Target: a volume per atom of 13.65 Å³ for MnGaPd2 (Heusler), with a tolerance of 0.07 Å³. The setting to vary is the pressure, and the calculations use optB86b-vdW in VASP 6.6.1. We can only run the calculations at 0, 5, 10 and 20 GPa.

At 0 GPa, the first result is 14.45 Å³. Our value is too high, and pressure lowers the volume per atom. The search therefore moves to 5 GPa, where we get 14.03 Å³. A linear estimate based on the last two runs gives 9.5 GPa. Next is 10 GPa, the closest available setting, with a result of 13.67 Å³. This is close enough to 13.65 Å³: 13.67 Å³ at 10 GPa, found in three runs.